A crystal with an electron affinity of 1.611 eV, to within 0.090 eV, is to be found among 9 films that contain aluminium. Each candidate is calculated in turn with SCAN in GPAW. The crystal structures had been relaxed with PBE before these calculations.

The band gap of each candidate, known from earlier calculations, is listed in the following table.

| candidate | crystal structure | film | band gap (eV) |
|---|---|---|---|
| Al6As5P(10-10) | P31m | 12.0 Å | 1.91 |
| GaAlP2(100) | P-4m2 | 17.5 Å | 1.42 |
| Al2Ga3AsP4(100) | Imm2 | 7.9 Å | 1.62 |
| AlN(0001) | P6_3/mmc | 18.8 Å | 3.63 |
| AlGa2As3(11-20) | P3m1 | 4.1 Å | 1.94 |
| AlGa2As2P(11-20) | P3m1 | 10.0 Å | 1.13 |
| AlGa4P5(010) | Imm2 | 9.7 Å | 1.27 |
| Al3GaAs3P(010) | Cm | 10.0 Å | 1.13 |
| ScAlN2(110) | P4/mmm | 4.3 Å | 1.39 |

For films that contain aluminium, earlier results indicate that the electron affinity mostly falls as the band gap rises. Candidates were therefore chosen on this basis.

The search begins with AlGa4P5(010), which gives 4.469 eV.

A crystal with a larger band gap is required, as the last value is too high. AlN(0001), whose band gap is 3.63 eV, yields 1.650 eV.

The target of 1.611 eV is matched within the tolerance by this crystal, and the search was closed after two runs.